## Finding the share of F replaced by H that sets the onset of strong absorption of CaF2 (fluorite)

For CaF2 (fluorite) we seek the share of F replaced by H that brings its onset of strong absorption to 9.151 eV, allowing a tolerance of 0.300 eV. The calculations are run with r2SCAN in VASP. The calculations can be carried out only at the following settings: 0, 37.5, 50, 87.5 and 100 %.

The first run, at 50 %, gives 5.536 eV.

The result falls short of the target, and one run gives no sense of direction, so the next trial is at 0 %. It returns 9.045 eV. That result is close enough to the target of 9.151 eV, and the search ends after two runs.